Among 9 films with (0001) faces that contain tin, we look for one with a surface energy of 1.07 J/m² within 0.03 J/m². The surface energy is calculated for one candidate at a time with r2SCAN in the unnamed plane-wave code. For each candidate, the mean nearest-neighbour distance has been calculated before. These values are summarised in the table that follows.

| candidate | crystal structure | film | mean nearest-neighbour distance (Å) |
|---|---|---|---|
| Sn3N4(0001) | P6_3/m | 8.7 Å | 2.0066 |
| Cu2Sn3(0001) | P6_3/mmc | 6.3 Å | 2.6541 |
| Pt2Sn3(0001) | P6_3/mmc | 19.5 Å | 2.7287 |
| InAuSn(0001) | R-3m | 22.9 Å | 2.8520 |
| Mg2PtSn(0001) | P6_3/mmc | 8.4 Å | 2.7172 |
| SnO2(0001) | P3_221 | 14.6 Å | 1.9394 |
| MoSiSn(0001) | P3_212 | 7.0 Å | 2.5513 |
| Mg3Sn(0001) | P6_3/mmc | 5.2 Å | 3.1332 |
| Cu3Sn(0001) | P6_3/mmc | 4.2 Å | 2.5743 |

The choice of candidates is guided by earlier results for films with (0001) faces that contain tin. In these, the surface energy is mostly lower when the mean nearest-neighbour distance is larger. The first calculation, for Cu2Sn3(0001), gives 0.74 J/m². This result is too low, so the next candidate should have a smaller mean nearest-neighbour distance. It is MoSiSn(0001), with a mean nearest-neighbour distance of 2.5513 Å, and gives 1.35 J/m². A linear estimate from the last two results places the target near a mean nearest-neighbour distance of 2.5985 Å. The closest remaining candidate is Cu3Sn(0001), at 2.5743 Å, which gives 1.06 J/m². The crystal therefore meets the target. No further candidates were examined.